Ge2Sn2TeSe3 (P4/mmm): setting the lattice parameter c by changing the pressure

The target is a lattice parameter c of 5.8775 Å for Ge2Sn2TeSe3 (P4/mmm), with a tolerance of 0.0030 Å. The pressure is varied, and each setting is calculated with WC in GPAW 26.7.0. Only the values 0, 0.5, 1 and 2 GPa can be sampled in the calculations.

The search begins at 1 GPa, which gives 5.8674 Å. The value is too low at this point. We moved to 0 GPa, since pressure usually shortens the lattice parameters. The new value is 5.9011 Å. A straight line through the last two runs reaches the target at about 0.70 GPa. The nearest available setting is 0.5 GPa, which gives 5.8841 Å. The results for 0.5 GPa and 1 GPa lie on either side of the target of 5.8775 Å. These settings are neighbours. Neither is within the tolerance, so no setting fits. The nearest result is 5.8841 Å, from 0.5 GPa. Between the two, a straight line reaches the target at about 0.70 GPa.